Finding the right biaxial strain in the (001) plane for the volume per atom of NaLaZr2O6 (I-42m)

The aim was a volume per atom of 13.573 Å³ for NaLaZr2O6 (I-42m), within 0.040 Å³, by adjusting the biaxial strain in the (001) plane. All runs were PET-MAD-S 1.6+D3(BJ) calculations in UPET. The set-up only allows runs at -2, -1, 0, +1 and +2 %, so I can't check any intermediate values.

Starting at 0 %, I obtained 13.395 Å³. So far the value had come out too low. As stretching a crystal usually gives it more volume, the sensible next step was +1 %, and that run gave 13.593 Å³. That falls within the tolerance, so no further runs were needed. Exactly 13.573 Å³ would, by interpolation between the runs, correspond to about +0.90 %.